Calculations with PBE in Quantum ESPRESSO tell us at which biaxial strain in the (0001) plane the in-plane stress of MgZnO2 (R-3m) equals 4.843 GPa within 0.500 GPa. Only the settings -1.5, -0.75, +0.75 and +1.5 % are available for a run, and the search stays within them.

A first run at -1.5 % returns -5.345 GPa. So far the value is too low. We know that more stretching needs more tensile stress. This points to -0.75 % as the next setting, and it yields -2.609 GPa. From a straight line through the last two points, the target lies at about +1.29 %. The nearest setting, +1.5 %, gives 4.810 GPa. The run at +1.5 % gives 4.810 GPa, which meets the target of 4.843 GPa. The search takes three runs.

The table below lists every run described above, in the order in which we make them.

```
strain (%),in-plane stress (GPa)
-1.5,-5.345
-0.75,-2.609
1.5,4.810
```